Candidates for a target effective electron mass among crystals that contain germanium

Target: an effective electron mass of 0.700 mₑ, within 0.020 mₑ, among 9 crystals that contain germanium. Each candidate is calculated separately with PBEsol in GPAW. Lattice parameters and atomic positions come from an earlier relaxation with PBE.

The candidates and their band gap, taken from earlier calculations:

```
candidate	structure	band gap (eV)
Si2GeCO8	C2	4.4
SiGeO4	I-4	4.6
Si3GeO8	C2	4.6
Si3Ge3N8	P-6	3.0
Si7Ge	I-42m	0.4
ZrSi3Ge2N8	Pm	2.2
HfGeSn2O8	Immm	1.2
CsGeI3	P4/mbm	0.6
Mg2GeO4	P-3m1	3.3
```

The selection uses a trend seen in earlier results for crystals that contain germanium: a larger band gap mostly comes with a larger effective electron mass.

First, Si7Ge is calculated, giving 0.322 mₑ.

The value is below the target. The next candidate, Si2GeCO8, has a larger band gap (4.4 eV) and gives 0.700 mₑ.

With a deviation from 0.700 mₑ inside the tolerance, this crystal is the one sought.